## Screening germanium-doped crystals by maximum gap near the Fermi level

The task is to find, among 12 germanium-doped crystals, one whose maximum gap near the Fermi level is 4.4 eV within 0.1 eV. The maximum gap near the Fermi level comes from r2SCAN calculations in the unnamed code, run for one candidate at a time.

Earlier calculations already provide the distance to the site's neighbours of all candidates:

| candidate | crystal structure | defect | mean distance to neighbours (Å) |
|---|---|---|---|
| AlGa3O6 | R3 | Ge-doped, cell of 40 atoms | 2.053 |
| BiVO4 | I4_1/a | Ge-doped, cell of 24 atoms | 2.488 |
| GaN | wurtzite | Ge-doped, cell of 36 atoms | 1.898 |
| CuPN2 | I-42d | Ge-doped, cell of 32 atoms | 2.166 |
| Ga2InN3 | P3m1 | Ge-doped, cell of 36 atoms | 1.863 |
| Ga3In4AsP6 | Cm | Ge-doped, cell of 28 atoms | 2.521 |
| ScTaO4 | P2/c | Ge-doped, cell of 24 atoms | 2.357 |
| LiInTl2F6 | Fm-3m | Ge-doped, cell of 40 atoms | 1.813 |
| MgSiO3 | C2/c | Ge-doped, cell of 60 atoms | 1.756 |
| GaIn5S6 | – | Ge-doped, sheet, cell of 36 atoms | 2.491 |
| BeTe | zinc blende | Ge-doped, cell of 54 atoms | 2.365 |
| InBiO3 | R3c | Ge-doped, cell of 40 atoms | 2.296 |

The choice follows a trend seen in earlier results for germanium-doped crystals: those with a larger distance to the site's neighbours mostly have a smaller maximum gap near the Fermi level.

First up is Ge-doped BeTe. Its maximum gap near the Fermi level comes out at 1.7 eV.

Since the value falls short, a candidate with a smaller distance to the site's neighbours comes next. That is Ge-doped LiInTl2F6 (1.813 Å), which gives 4.4 eV.

That result is within the tolerance of the target, so this is the crystal the search was after.